# Selecting from single layers by their ionisation energies

Calculations with r2SCAN+rVV10, carried out in VASP 6.6.1 for one candidate after another, are used to find which of 9 single layers has an ionisation energy of 5.12 eV within 0.04 eV. Before these calculations, all structures were relaxed with PBE+D3(BJ).

The table that follows lists the band gap of each candidate, taken from earlier calculations.

| candidate | band gap (eV) |
|---|---|
| Hf3TeS5 | 0.171 |
| WMoSe4 | 1.647 |
| GaInTe2 | 1.783 |
| GeS2 | 1.826 |
| Zr2HfSe6 | 0.711 |
| SiGe2P3 | 2.018 |
| HfNCl | 2.593 |
| Sc2CdSe4 | 1.568 |
| Ta2Se5 | 1.048 |

Previous results for single layers indicate that a larger band gap mostly comes with a higher ionisation energy. Candidates are chosen with this in mind. The first candidate is Sc2CdSe4, whose ionisation energy comes out at 5.67 eV. Being too high, the value points to a smaller band gap. Accordingly, Zr2HfSe6 (0.711 eV) is calculated next, giving 5.85 eV. Against expectation, the calculation for Zr2HfSe6 leads away from the target. Since the band gap does not account for everything, more candidates have to be tried. With the last value too high, Hf3TeS5 is taken next, as its band gap (0.171 eV) is smaller. The calculation yields 5.14 eV. Since this falls within the tolerance, the search is complete and this crystal is the answer.